An ionisation energy of 4.10 eV, within 0.10 eV, is wanted from one of 9 films that contain lithium. Calculations with SCAN in VASP test the candidates one after another. PBEsol was used for the relaxation that preceded these calculations.

The band gap of every candidate is known from earlier calculations. The table lists them.

```
candidate	crystal structure	film	band gap (eV)
NaLiSb2Se4(010)	Cm	5.7 Å	0.613
LiIO3(10-10)	P6_3	14.0 Å	3.954
Li3Mg4AgN4(101)	–	12 Å, Ag at the surface	0.281
LiAlBr4(100)	Cmmm	16.8 Å	1.187
RbNaLi2O2(100)	Pmn2_1	6.9 Å	1.777
LiBr(001)	rock salt	16.2 Å	5.834
LiBeAs(100)	P4/nmm	3.7 Å	1.778
Li3Bi(0001)	P6_3/mmc	12.7 Å	0.927
RbLiSe(100)	P4/nmm	16.0 Å	2.680
```

A guide for films that contain lithium: when the band gap is larger, the ionisation energy is mostly higher. Earlier results show this.

We start with RbNaLi2O2(100), which gives 3.01 eV. That is too low. So we take a crystal with a larger band gap: RbLiSe(100), at 2.680 eV. It gives 4.12 eV. RbLiSe(100) meets the target with 4.12 eV, after two runs.